### Maximum atomic spin moment across films that contain gold

Which of 9 films that contain gold has a maximum atomic spin moment of 1.23 μB, within 0.10 μB? Candidates are calculated one at a time with PBE in SIESTA. For the structures, a prior PBEsol relaxation was used.

From earlier runs, the density of states near the Fermi level of each candidate is as follows.

| candidate | crystal structure | film | DOS within 0.2 eV of the Fermi level (states/eV per atom) |
|---|---|---|---|
| MnAu2(110) | I4/mmm | 11.8 Å | 0.4 |
| Ni3AuPd(100) | – | 7 Å, Au at the surface | 1.6 |
| Co3Au(111) | Cu3Au type | 6.3 Å | 0.8 |
| NiAuPd2(110) | – | 8 Å, Au at the surface | 1.3 |
| Ni3Au2(10-11) | R-3m | 9.4 Å | 1.4 |
| Ni6AuPd(110) | – | 8 Å, Au at the surface | 1.6 |
| MnAlAu2(110) | Heusler | 8.9 Å | 0.4 |
| Mn2NiAuSb2(11-20) | R3m | 8.6 Å | 0.4 |
| Mn3AuPd2(010) | Cmmm | 6.0 Å | 0.6 |

Within films that contain gold, earlier results mostly pair a higher density of states near the Fermi level with a smaller maximum atomic spin moment. The selection follows this. Mn2NiAuSb2(11-20) is calculated first and gives 4.38 μB. Above target, so the next pick is NiAuPd2(110), whose density of states near the Fermi level, 1.3 states/eV per atom, is higher. Result: 0.84 μB. With the value too low, Co3Au(111) comes next for its lower density of states near the Fermi level of 0.8 states/eV per atom, and it gives 1.75 μB. All three runs are done, and the search stops without a crystal that meets the target of 1.23 μB. By the rule we followed and the values in hand, the density of states near the Fermi level should lie between 0.8 states/eV per atom and 1.3 states/eV per atom. Among the candidates not yet tried, none lies there. Best so far: NiAuPd2(110), with 0.84 μB.